### A wanted mean nearest-neighbour distance among crystals of space group Amm2

We calculate the mean nearest-neighbour distance of 15 crystals of space group Amm2 one after another, with CHGNet 0.3.0 in the chgnet package, until one lands within 0.030 Å of 1.829 Å.

The table gives the known mean atomic mass of each candidate.

| candidate | mean atomic mass (u) |
|---|---|
| SrTiO3 | 37 |
| Ti5NiSi2B | 41 |
| VMoO5 | 32 |
| PbZrO3 | 69 |
| CaTiO3 | 27 |
| BaTiO3 | 47 |
| Ni2CuSn | 75 |
| Ti5VO10 | 28 |
| ScBP2 | 29 |
| NaLuTi2O6 | 39 |
| NaLiMg2V2O8 | 22 |
| TiAl4Cu | 37 |
| KHf2FeO6 | 55 |
| Ta4NbN5 | 89 |
| Y2GaIn2As | 92 |

For crystals of space group Amm2, earlier results link a higher mean atomic mass to a larger mean nearest-neighbour distance in most cases. The search uses this to pick candidates.

For Y2GaIn2As, the first candidate, the calculation gives 2.887 Å.

Since the value is too high, we choose CaTiO3, whose mean atomic mass is lower at 27 u. Its result is 1.960 Å.

The result exceeds the target. We move to a lower mean atomic mass and pick NaLiMg2V2O8 (22 u), which gives 1.840 Å.

The value falls within the tolerance, which makes this the crystal the search looks for.